Using HSE06@PBE in GPAW 26.7.0, I calculate the electron affinity of 10 films that contain phosphorus one by one until one comes to 3.809 eV, within 0.070 eV. Before these calculations, I relaxed the crystal structures with a different method, PBEsol.

For each candidate, the band gap is known from earlier work, and I collect the values in the following table.

\begin{tabular}{lrrr}
\hline
candidate & crystal structure & film & band gap (eV) \\
\hline
AlInAsP(010) & Cc & 8.2 Å & 2.0 \\
Ga3InAs2P2(010) & Cm & 10.0 Å & 1.5 \\
AlGa2P2N(100) & Imm2 & 5.4 Å & 1.0 \\
Al2InAsP2(11-20) & P3m1 & 6.0 Å & 1.1 \\
Mg2P2O7(110) & C2/m & 15.0 Å & 6.8 \\
Ga5As3P2(100) & Imm2 & 5.9 Å & 0.8 \\
NaLaCd4P4(100) & P2/m & 14.0 Å & 1.6 \\
Al6SbAs3P2(10-10) & P31m & 18.1 Å & 2.1 \\
Ga2InP3(11-20) & P3m1 & 5.9 Å & 1.1 \\
InP(110) & zinc blende & 12.5 Å & 1.8 \\
\hline
\end{tabular}

In earlier results for films that contain phosphorus, the band gap and the electron affinity mostly move in opposite directions: a larger band gap usually means a smaller electron affinity. I let this guide the search.

I start with AlGa2P2N(100). The calculation gives 4.531 eV. The result is above the target. I therefore choose Al6SbAs3P2(10-10), with a larger band gap of 2.1 eV, and get 3.573 eV. The last two results, joined by a straight line, point to a band gap of about 1.8 eV. I pick InP(110), the nearest remaining candidate with 1.8 eV, which gives 3.799 eV. So this crystal is the one I wanted, and I stop here.